A crystal with a band gap of 1.69 eV, within 0.08 eV, was searched for among 12 crystals of space group P1. To this end, the band gap was computed with GPAW, using r2SCAN, for one candidate at a time. The mean atomic mass of each candidate, which is already known, is listed in the following table.

| candidate | mean atomic mass (u) |
|---|---|
| Al2Cu2TeSeS2 | 56.47 |
| Zn5CdW2N8 | 57.44 |
| CdPb3Te2SeS | 137.53 |
| Zn2CdSe2S | 72.20 |
| ZrGe2S2O4 | 40.51 |
| Ta3VO10 | 53.84 |
| Si2GeC | 35.20 |
| Zn3CdHg2S6 | 75.17 |
| In2CdTe4 | 121.78 |
| ZnCd3Si2Ge2O12 | 39.80 |
| Mg3ZnSi2Sn2O12 | 31.19 |
| Cd4TeSeS2 | 90.04 |

Candidates were selected with the help of earlier results for crystals of space group P1, which show that a higher mean atomic mass mostly coincides with a smaller band gap.

The first candidate was Zn3CdHg2S6, for which a band gap of 1.37 eV was obtained.

The value being below the target, the next candidate was Zn5CdW2N8, which has a lower mean atomic mass (57.44 u). It gave 2.61 eV.

According to a linear estimate, the target corresponded to a mean atomic mass of about 70.59 u. The next candidate was Zn2CdSe2S (72.20 u), which gave 1.68 eV.

This crystal matches the target of 1.69 eV within the tolerance and was accordingly taken as the result of the search.